The aim here is to find the pressure that gives WMo2C3 (P-6m2) a lattice parameter a of 2.874 Å, within 0.002 Å. All runs use PET-OMAD-S, in UPET 0.3.1. The calculations cover only the settings 0, 3, 6 and 9 GPa.

A first run is made at 0 GPa. The result is 2.896 Å. So far the value is too high. It is known that pressure usually shortens the lattice parameters. The search therefore moves to 6 GPa, which gives 2.877 Å. The target is not yet reached, though the step went the right way. The next run at 9 GPa gives 2.868 Å. Neither 6 GPa nor 9 GPa reaches 2.874 Å within the tolerance, though the target lies between their results. These two settings are neighbours, so no setting fits. Of the two, 6 GPa is closer, with 2.877 Å. A straight line through both results meets the target near 7.0 GPa.